Among 16 crystals of four elements, I look for one with a bulk modulus of 82.1 GPa, within 6.0 GPa, calculating one candidate at a time with MACE-MPA-0 in MACE. The volume per atom of each candidate is known from earlier calculations and appears in the table below.

```
candidate     structure  volume per atom (Å³)
Ni4Ir4Si5Ge3         Pm                13.960
Mg2GaIn2Hg           Pm                23.019
ScCo6AsP3         P-6m2                11.858
FeCoW2O8             P2                11.870
CdPbSeS             R3m                25.189
Li2Mg2Pb2O5       P-3m1                12.292
Fe2Ni4PdPt           Pm                12.492
CaZnCd2O4          Amm2                15.989
ErNiRuSi2         I-4m2                15.728
Be3CdTe3Se         Pmm2                24.470
AlFeBi2O6        P4/mmm                11.529
MnCoSiGe           P2_1                11.901
SrSc2B2O7           R32                16.986
Sc2GaInSe6           R3                24.410
Mg3BiAs2P         P-6m2                29.839
Hf2Ti2NbN5           Cm                10.792
```

For crystals of four elements, earlier results show the bulk modulus mostly falling as the volume per atom rises. I use this to pick the next candidate.

1. My first calculation is for Fe2Ni4PdPt and gives 198.2 GPa.
2. Since the result lies above the target, I pick Mg2GaIn2Hg, whose volume per atom is larger at 23.019 Å³. It gives 37.9 GPa.
3. That is too low, so I take a crystal with a smaller volume per atom next: SrSc2B2O7, whose volume per atom is 16.986 Å³. It gives 70.0 GPa.
4. A linear estimate places the target at a volume per atom near 14.712 Å³. Among the remaining crystals, Ni4Ir4Si5Ge3 with 13.960 Å³ is closest. It gives 167.1 GPa.
5. The linear estimate from the last two results points to a volume per atom of about 16.609 Å³. CaZnCd2O4 is nearest among those left, with 15.989 Å³, and comes out at 85.8 GPa.

This lies within the tolerance, so the search ends with this crystal after five runs.